## Setting the minimum direct gap of MoSe2 (P6_3/mmc) by adjusting the strain along [1-100] under uniaxial stress

The aim is to find the strain along [1-100] under uniaxial stress giving MoSe2 (P6_3/mmc) a minimum direct gap of 1.417 eV, accurate to 0.005 eV. Each run is a rev-vdW-DF2 calculation in Quantum ESPRESSO 7.5. The runs are restricted to 0, +0.8, +1.6 and +2.4 %. No other settings can be used.

The first run, at +0.8 %, gives 1.387 eV. Too low, then, and with one run there is no telling which direction helps. A run at +1.6 % follows and yields 1.357 eV.

From a straight line through the last two runs, the target should lie near 0.00 %. A run at 0 %, the nearest setting on offer, gives 1.418 eV. The result lies within the tolerance, which ends the search after three runs.